# The biaxial strain in the (010) plane at which CuWO4 (P-1) attains a given volume per atom

The question is at which biaxial strain in the (010) plane the volume per atom of CuWO4 (P-1) reaches 11.708 Å³, within 0.030 Å³. Calculations with CHGNet 0.3.0+D3(BJ) in the chgnet package provide the answer. Only the settings -1.5, 0, +1.5 and +3 % can be examined, as the runs are restricted to these values.

The search begins at 0 %, where the value is 11.301 Å³. It is known that stretching a crystal usually gives it more volume. As the result so far was too low, the search continued with +3 %, yielding 11.709 Å³. That result falls within the tolerance, which brought the search to an end.